The aim is to find which of 9 crystals of space group Cm has an effective hole mass of 0.273 mₑ, within 0.020 mₑ. The effective hole mass is calculated for one candidate at a time with PBEsol in VASP. For each candidate, the band gap has been determined in earlier calculations:

```
candidate,band gap (eV)
Cd4HgS5,0.647
CdPb3Te2Se2,0.471
Al4InSb2As3,0.917
Mg5ZnO6,2.609
Al3B3PN5,1.006
Mg3CdSe2S2,2.146
Be5HgTe6,1.565
Zn3HgS4,1.131
Mg3CdS4,2.569
```

Among crystals of space group Cm, earlier calculations indicate that those with a larger band gap generally also have a larger effective hole mass, and the selection was made on this basis.

The first calculation, for Mg3CdSe2S2, yields an effective hole mass of 0.544 mₑ. To lower the result, a candidate with a smaller band gap is selected: Be5HgTe6 (1.565 eV), giving 0.277 mₑ. As the result lies within the tolerance, the search ended with this crystal.